## The elastic constant C13 of crystals of space group P3m1 and the search for a given value

Among 12 crystals of space group P3m1, I looked for one with an elastic constant C13 of 44.39 GPa, within 4.00 GPa, calculating the elastic constant C13 with PET-OMAD-S in UPET for one candidate at a time. The following table gives the mean nearest-neighbour distance of the candidates, taken from earlier calculations.

| candidate | mean nearest-neighbour distance (Å) |
|---|---|
| Zn2CdO3 | 1.991 |
| AlGaIn2P4 | 2.410 |
| Ga5InAs6 | 2.470 |
| Ti8V2C3N3 | 2.178 |
| TiWSi2C4 | 1.925 |
| Pb2SeS | 2.915 |
| ZrNb2Mo3N6 | 2.184 |
| Ge11Pb | 2.485 |
| Al3Ga2BSb6 | 2.555 |
| Al3BAs2P2 | 2.249 |
| AlIn2AsP2 | 2.473 |
| Al4SbAs3 | 2.486 |

For crystals of space group P3m1, earlier results indicate that the elastic constant C13 is mostly lower where the mean nearest-neighbour distance is larger. The choice of candidates followed this.

The search began with Al4SbAs3, which gave 33.82 GPa. As the value was too low, I moved to AlGaIn2P4, whose mean nearest-neighbour distance of 2.410 Å is smaller. It gave 38.64 GPa. From a linear estimate through the last two results, a mean nearest-neighbour distance of about 2.319 Å would be needed. The nearest candidate left was Al3BAs2P2, at 2.249 Å, giving 45.29 GPa. This is the crystal I was looking for, so the search ends here.